**Finding the biaxial strain in the (001) plane that gives PtRu5 (Pmmn) the mean nearest-neighbour distance we want**

We want to find the biaxial strain in the (001) plane at which PtRu5 (Pmmn) has a mean nearest-neighbour distance of 2.6484 Å, give or take 0.0010 Å. To get there, we run r2SCAN in VASP 6.6.1. The runs are limited to -0.75, 0, +0.75 and +1.5 %, with nothing in between.

Our first run is at 0 %, and it comes out at 2.6297 Å. So far the result is too low. The physics helps here: stretching a crystal usually moves its atoms apart. Following that, we pick +1.5 %, which comes out at 2.6477 Å. This result meets the target within the tolerance, and with two runs made, we're finished.